## Locating the strain along [0001] under uniaxial stress at which GaIn7Sb7As (R3m) attains a given volume per atom

For GaIn7Sb7As (R3m), the strain along [0001] under uniaxial stress is sought at which the volume per atom equals 35.17 Å³ to within 0.05 Å³. The calculations employ PBE and were run in Quantum ESPRESSO. The available settings are limited to -2.4, -1.2, 0, +1.2 and +2.4 %, and calculations at intermediate values are not possible.

The initial run was made at +2.4 % and produced 35.40 Å³. Because stretching a crystal usually gives it more volume, a value that is too high indicates which side of the range to pursue. The run at +1.2 % was chosen on that basis and yields 35.15 Å³.

The tolerance is met, and the search is accordingly closed. If the runs are interpolated, 35.17 Å³ exactly is expected at approximately +1.30 %.